Objective: find the share of Na replaced by Li at which the density of NaI (rock salt) reaches 3.816 g/cm³, within 0.020 g/cm³. Method: PBEsol calculations in Quantum ESPRESSO. The set of permitted settings is 0, 25, 75 and 100 %. Runs outside this set are not possible.

The first run, at 75 %, gives 4.128 g/cm³. With the value too high and no direction yet known, the next setting is 0 %. Result: 3.783 g/cm³.

The target lies between the results at 0 % and 75 %, so the next run is at 25 %, between the two. It gives 3.871 g/cm³. The results for the adjacent settings 0 % and 25 % enclose 3.816 g/cm³, yet each lies outside the tolerance. The closest result belongs to 0 % and amounts to 3.783 g/cm³. Joining the two results by a straight line gives an estimate of about 9 % for the target.